### Volume per atom of HfSiO4 (F-43m) as a function of biaxial strain in the (001) plane

PBE calculations in VASP 6.6.1 locate the biaxial strain in the (001) plane that gives HfSiO4 (F-43m) a volume per atom of 23.304 Å³, within 0.020 Å³. We can run calculations only at -1, 0, +1 and +2 %.

A first calculation at 0 % returns 23.349 Å³.

The current result is too high, and stretching a crystal usually gives it more volume. The search therefore tries -1 % next and obtains 23.234 Å³. The search ends without a match. Settings -1 % and 0 % are neighbours and bracket the target of 23.304 Å³, yet both results fall outside the tolerance. Setting 0 % comes closest with 23.349 Å³. Linear interpolation between the two places the target at about -0.4 %.